## Adjusting the biaxial strain in the (001) plane to set the volume per atom of NiGe (Pnma)

For NiGe (Pnma), we searched for the biaxial strain in the (001) plane yielding a volume per atom of 13.46 Å³ within 0.03 Å³, with each run calculated at the r2SCAN level in VASP 6.6.1. Runs can be carried out only at -1, 0, +1 and +2 %, with no intermediate settings.

Starting at -1 %, we obtain 13.14 Å³. So far the value is too low. It is known that stretching a crystal usually gives it more volume, and the search therefore continues with 0 %, for which we obtain 13.28 Å³.

According to a linear estimate from the last two runs, the target is reached at about +1.3 %. At +1 %, the closest available setting, we find 13.40 Å³. Moving in the same direction to +2 %, since the last step had not gone far enough, we find 13.54 Å³. Although the target of 13.46 Å³ falls between the results for +1 % and +2 %, which are neighbours among the available settings, neither lies within the tolerance. We therefore report +1 % as the closest setting, with 13.40 Å³. A straight line through the two results crosses the target at about +1.4 %.